## Finding the share of As replaced by P that gives Al5GaAs6 (C2/m) the wanted density

So here's the problem: for Al5GaAs6 (C2/m), what share of As replaced by P gives a density of 4.72 g/cm³, to within 0.04 g/cm³? We'll work it out with PBE calculations in the unnamed code. Runs exist for 0, 16.7, 66.7, 83.3 and 100 %. Those are the only settings we can pick from.

The first run, at 16.7 %, gives 4.59 g/cm³. That's under the target, and a single run doesn't show the direction. So we try 0 %, and that gives 4.81 g/cm³. The search ends without a match. Settings 0 % and 16.7 % are neighbours, and the target of 4.72 g/cm³ lies between their results, but neither result is within the tolerance. The closer of the two is 0 %, at 4.81 g/cm³. Drawing a straight line between the two results, the target would be reached at about 7 %.